This search looks for the pressure at which the volume per atom of Ge3SO6 (Cmcm) hits 14.83 Å³ to within 0.06 Å³, using rev-vdW-DF2 as implemented in VASP. Only 0, 1, 2 and 4 GPa are available as settings for a run.

Starting point: 2 GPa, which gives 14.16 Å³.

The value so far is too low. Since pressure lowers the volume per atom, the next setting to try is 0 GPa, which gives 14.84 Å³.

That is close enough to 14.83 Å³ to count, so the search ends after two runs.

By interpolation between the runs, 14.83 Å³ exactly corresponds to about 0.03 GPa.